**Finding the share of Pb replaced by Sn that gives PbS (rock salt) a target transverse speed of sound**

The goal is the share of Pb replaced by Sn that brings the transverse speed of sound of PbS (rock salt) to 2.32 km/s, within 0.02 km/s. We calculate with r2SCAN in the unnamed plane-wave code. The data set contains runs at 0, 25, 50, 75 and 100 % only.

The search begins at 25 %, which gives 2.15 km/s. Since the value is too low and one run gives no direction, the next run goes to 75 %. It returns 2.37 km/s. The runs at 25 % and 75 % enclose the target. A run at 50 %, between the two, yields 2.25 km/s. The search ends without a match. The target of 2.32 km/s lies between the results for the neighbouring settings 50 % and 75 %, yet both miss the tolerance. Of the two, 75 % comes closest with 2.37 km/s. Linear interpolation puts the target at roughly 65 %.

The following table records all runs from this section in the order they ran.

| share replaced (%) | transverse speed of sound (km/s) |
|---|---|
| 25 | 2.15 |
| 75 | 2.37 |
| 50 | 2.25 |